The task was to find the pressure that brought the minimum direct gap of H4CSN2 (P2_1/c) to 5.83 eV, within 0.03 eV. Each run was a HISS calculation done in the unnamed code. As a first step, done beforehand, the crystal structures had been relaxed with HSE06+D3. We restricted ourselves to 0, 2, 4 and 8 GPa, because no calculations could be carried out at any other setting.

As a starting point we chose 0 GPa. The result was 6.15 eV.

We had started at one end of the range, and the result there was already too high. Because no setting lay further out on that side, the search could only continue in the other direction. The next run used 4 GPa and returned 5.82 eV.

That result fell within the tolerance of the target, and we ended the search after two runs.